**Adjusting the biaxial strain in the (110) plane to reach a target in-plane stress in CaF2 (fluorite)**

The task was to determine the biaxial strain in the (110) plane that brings the in-plane stress of CaF2 (fluorite) to -2.323 GPa within 0.400 GPa. I used PBEsol in the unnamed code for this. Runs are possible only at the following settings: -3, -1.5, +1.5 and +3 %.

At +3 %, the first calculation gave 3.937 GPa.
With the result too high, I relied on the fact that more stretching needs more tensile stress. That points towards +1.5 %, which gave 2.085 GPa.
The last two runs, joined by a straight line, suggest about -2.1 %. At -1.5 %, the nearest setting available, the result was -2.351 GPa.
With this result the target is met within the tolerance, after three runs.